Calculations with LDA in SIESTA are used to find the pressure at which Al3B5As8 (Pm) has a density of 4.886 g/cm³, within 0.020 g/cm³. Runs are restricted to 0, 2, 4 and 6 GPa.

A first run is made at 0 GPa and gives 4.625 g/cm³. The value obtained so far is too low. Since pressure raises the density, 4 GPa was run next, and 4.887 g/cm³ was obtained. The target of 4.886 g/cm³ is thereby met within the tolerance. No further runs are needed. For exactly 4.886 g/cm³, interpolation between the runs indicates a setting of about 3.98 GPa.